Among 10 crystals of space group P4/mmm that contain platinum, one is sought whose density equals 10.344 g/cm³ to within 0.500 g/cm³. Candidates are calculated one by one with PBE in SIESTA 5.4.2. For all candidates, the mean atomic mass is known in advance. The values are as follows.

```
candidate  mean atomic mass (u)
PtIr                      193.7
Fe4Ni3Pt                   74.3
Ti2CuPt                    88.6
InCuPt2                   142.1
AuPt                      196.0
Rb2PtCl4                   72.5
Al2Pt                      83.0
Ga2CuPt                    99.5
Ti2AgPt                    99.7
Ti2AuPt                   121.9
```

For crystals of space group P4/mmm that contain platinum, earlier results indicate that the density is mostly higher where the mean atomic mass is higher. This serves as a guide.

The first candidate is InCuPt2. Its density comes out as 14.738 g/cm³.

A value above the target calls for a lower mean atomic mass. The choice is Ti2AgPt, whose mean atomic mass is 99.7 u, and its result is 10.112 g/cm³.

Ti2AgPt meets the target with 10.112 g/cm³.